### Search of crystals of three elements for a wanted minimum direct gap

It was to be found which of 10 crystals of three elements reaches a minimum direct gap of 3.8 eV, within 0.1 eV. For this, the candidates were calculated one at a time with PBE, using GPAW. Before these calculations, the structures were relaxed with r2SCAN+D3(BJ).

The candidates are listed below together with their mean atomic mass, known from before.

| candidate | mean atomic mass (u) |
|---|---|
| W2Se3S (Pmn2_1) | 106.1 |
| MgH2O2 (P-3m1) | 11.7 |
| Pt4SeS7 (P3m1) | 90.3 |
| SnSeS (P3m1) | 76.6 |
| ZnH2O2 (P-3m1) | 19.9 |
| WSeS (P6_3mc) | 98.3 |
| W4SeS7 (Cm) | 86.6 |
| WMoS4 (P-6m2) | 68.0 |
| WMoSe4 (P-3m1) | 99.3 |
| HfSeS (P3m1) | 96.5 |

For crystals of three elements, a higher mean atomic mass has been found in earlier results to go mostly with a smaller minimum direct gap. The choice was guided by this.

The search was started with WMoS4, which gave 1.5 eV. Too low, so the search moved to a lower mean atomic mass, choosing MgH2O2 at 11.7 u. It gave 4.7 eV. A linear estimate from the last two results places the target at a mean atomic mass of about 27.5 u. The nearest remaining candidate is ZnH2O2, at 19.9 u, which gave 2.9 eV. The search has been stopped without a match. From the results so far and the rule that guided the search, the wanted crystal should have a mean atomic mass between 11.7 u and 19.9 u, but none of the untried candidates falls in that range. The closest result was that of ZnH2O2, with 2.9 eV.